This search targets a density of 5.1 g/cm³, within 0.2 g/cm³, among 16 crystals that contain cadmium. Each candidate is calculated separately with r2SCAN in VASP 6.6.1.

The table lists each candidate with its known mean atomic mass.

```
candidate,structure,mean atomic mass (u)
Cd2Pt,antifluorite,140
CdSe3C,R-3c,72
Cd2Sn2As3P,C2,90
Mg4ZnCdTe6,Cm,87
CaCd,CsCl type,76
CdSb,rock salt,117
Cd2Hg3Se2S3,R3m,108
Li2CdSi,P-6m2,39
MgIn4CdS8,F-43m,61
ZnCd2Te3,Pm,112
Cd8TeSe3S4,P3m1,87
MgCd2O3,P3m1,50
Mg3CdS4,Pm-3m,39
Be3Cd3SeS5,P3m1,50
ZnCdTeSe,Pmm2,96
Cd3HgSe2S2,Pmm2,95
```

For crystals that contain cadmium, a higher density has mostly been found together with a higher mean atomic mass, and the selection relies on this.

We start with Cd2Hg3Se2S3, which gives 6.6 g/cm³.

Since the value lies above the target, we choose Cd8TeSe3S4, a crystal with a lower mean atomic mass (87 u). It returns 5.2 g/cm³.

With the target of 5.1 g/cm³ met, this crystal is the one sought, found after two runs.